Which biaxial strain in the (11-20) plane gives Co2Ni2Pt (R3m) a volume per atom of 12.051 Å³, within 0.030 Å³, is determined here by calculations with PBEsol in the unnamed plane-wave code. Runs could be performed at 0, +1.2, +2.4 and +3.6 % and at no other settings.

To begin with, a run at 0 % gives 11.634 Å³. Here the value was too low, and stretching a crystal usually gives it more volume. The next setting chosen on that basis was +1.2 %, giving 11.828 Å³.

Drawing a straight line through the last two results puts the target near +2.6 %, so the next run is at +2.4 %, the closest setting available. It gives 12.032 Å³. That result is within the tolerance, and no further runs were needed.